## Search over biaxial strain in the (100) plane for a target in-plane stress of WP2 (Cmc2_1)

This search looks for the biaxial strain in the (100) plane at which WP2 (Cmc2_1) reaches an in-plane stress of 8.227 GPa, within 0.900 GPa. I ran the calculations with PBEsol in the unnamed plane-wave code. The available settings are limited to -2, -1, +1 and +2 %, and I have no runs at any other value.

Starting point: −1 %, result −4.552 GPa. The value so far is too low. Since more stretching needs more tensile stress, I moved to +2 %, which gave 8.217 GPa. At +2 % I obtained 8.217 GPa, which meets the target. In total I needed two runs.